Finding a crystal with a given effective hole mass among crystals that contain tin

Which of 9 crystals that contain tin has an effective hole mass of 0.721 mₑ, within 0.040 mₑ? To answer this, the effective hole mass of one candidate after another is calculated with TASK in VASP 6.6.1. Structural relaxation was carried out in advance with r2SCAN, and the values were calculated for those structures. Previous calculations supply the band gap of all candidates, as shown in the table below.

\begin{tabular}{lr}
\hline
candidate & band gap (eV) \\
\hline
ZnGa2SnN4 (I-42m) & 1.605 \\
Sn2Se3S (C2) & 2.498 \\
GaSnBO4 (Pnma) & 4.354 \\
BaSrSn (half-Heusler) & 1.031 \\
HfSnS4 (I-4) & 2.379 \\
TiSnO3 (P2\_1/m) & 2.712 \\
TiSnS4 (I-4) & 1.625 \\
Si5Sn (P3m1) & 0.473 \\
Ag2HgSnS4 (Ama2) & 0.420 \\
\hline
\end{tabular}

Previous work on crystals that contain tin indicates that a larger band gap usually accompanies a larger effective hole mass. This relation helps decide which candidate to try next. We begin with ZnGa2SnN4, for which the calculation gives 0.346 mₑ. To raise the value toward the target, we move to a larger band gap with Sn2Se3S, whose band gap is 2.498 eV. Its result is 0.710 mₑ. Its result matches the target of 0.721 mₑ within the tolerance, so the search stops after two runs with this crystal.